## Which of the crystals that contain manganese has the wanted maximum atomic spin moment

Our search covers 12 crystals that contain manganese. The target is a maximum atomic spin moment of 2.997 μB with a tolerance of 0.060 μB. Each step is one calculation with PBEsol in GPAW 26.7.0. The volume per atom of each candidate has been calculated before. These results are collected below.

| candidate | volume per atom (Å³) |
|---|---|
| Mn3Se2 (P4mm) | 15.12 |
| MnIn2AgSe3S (Cm) | 26.12 |
| MnGa3Co3Pb (R3) | 13.86 |
| BaY2MnO5 (Immm) | 13.67 |
| MnRh2Ge (Heusler) | 13.58 |
| Mn2TeSe (P-6m2) | 19.48 |
| HfMn6Sn6 (P6/mmm) | 16.58 |
| MgMnTe2 (P-4m2) | 31.76 |
| Mn2AgPdAs2 (P-4m2) | 16.04 |
| MnFeTe2 (P-3m1) | 18.62 |
| MnPt5 (Cmmm) | 14.73 |
| MnTl2GeTe4 (I-42m) | 29.07 |

Earlier results for crystals that contain manganese show that those with a larger volume per atom mostly have a larger maximum atomic spin moment. We use this to guide the choice.

1. The first candidate is MnTl2GeTe4, which gives 3.956 μB.
2. That is too high, so next we pick a crystal with a smaller volume per atom: MnFeTe2, at 18.62 Å³. It gives 3.284 μB.
3. A straight line through the last two results puts the target at a volume per atom of about 14.16 Å³. Of the crystals left, MnGa3Co3Pb comes nearest, with 13.86 Å³. It gives 3.014 μB.

We are now within the tolerance, so this is the crystal the search was meant to find.